From a set of 15 crystals that contain germanium, a crystal with a band gap of 5.745 eV (tolerance 0.100 eV) is sought. The calculations are carried out with HSEsol in VASP, for one candidate at a time. The crystal structures had been relaxed with PBEsol before these calculations were performed.

The mean atomic mass of each candidate is already known and is listed below.

```
candidate              mean atomic mass (u)
Ti3SiGe4 (P-43m)                      57.78
Ba3GeO (Pm-3m)                       100.12
MgGeO3 (R-3)                          28.99
Zr2HfGeS8 (C222)                      57.50
Ge2SnTe3 (P-3m1)                     107.80
SiGe3 (Cm)                            61.49
Si7Ge (P-43m)                         33.65
GeSnO2 (P4mm)                         55.83
SiGeSn2Se8 (Cmm2)                     80.83
WGe3O8 (C2)                           44.14
Ca6GeSnO2 (P4/mmm)                    46.38
Cd2GeSnP4 (Fmm2)                      67.51
ZnCu2GeSe4 (I-4)                      72.62
ZrPtGe (half-Heusler)                119.64
Si2Ge3SnN8 (Pm)                       36.06
```

Earlier results for crystals that contain germanium show that those with a higher mean atomic mass mostly have a smaller band gap. This trend guides the choice of the next candidate. The search begins with Si2Ge3SnN8, for which the calculated band gap is 3.620 eV. Too low. The search turns to MgGeO3, whose mean atomic mass of 28.99 u is lower, and finds 5.756 eV. At 5.756 eV, the result for MgGeO3 meets the target, and the search concludes after two runs.